Using LDA in SIESTA 5.4.2, candidates from 10 crystals of space group Immm are calculated in turn to find a density of 4.755 g/cm³, within 0.200 g/cm³.

For guidance, the known mean atomic mass of all candidates:

| candidate | mean atomic mass (u) |
|---|---|
| HfNb3O8 | 49 |
| NbMo3 | 95 |
| NiIr2Si6 | 68 |
| In3Sb2N | 100 |
| Sc3FeC4 | 30 |
| Nb3RuO8 | 42 |
| Pd2Mo | 103 |
| VSn3O8 | 45 |
| VPd2 | 88 |
| GaO | 43 |

In crystals of space group Immm, mean atomic mass is a useful guide, since earlier results mostly pair a higher mean atomic mass with a higher density.

1. The first candidate is Pd2Mo. Its density comes out as 12.013 g/cm³.
2. Since the value is too high, Sc3FeC4 is tried next for its lower mean atomic mass of 30 u. It gives 4.699 g/cm³.

Sc3FeC4 meets the target with 4.699 g/cm³, after two runs.